For ScAlInN3 (P3m1), the strain along [0001] under uniaxial stress giving a transverse speed of sound of 4.48 km/s, within 0.01 km/s, is located through PBEsol calculations in Quantum ESPRESSO 7.5. The answer must come from runs at 0, +1, +2 and +3 %, since these are the only settings that can be computed.

The first run, at 0 %, gives 4.63 km/s. The first run already used a setting at the end of the range, and its value came out too high. That leaves only the settings on one side of it, so the next run uses +2 %. It gives 4.54 km/s. A linear estimate from the last two runs puts the target at about +3.3 %. The run at +3 %, the closest setting, gives 4.48 km/s. The result lies within the tolerance, and no further runs are needed.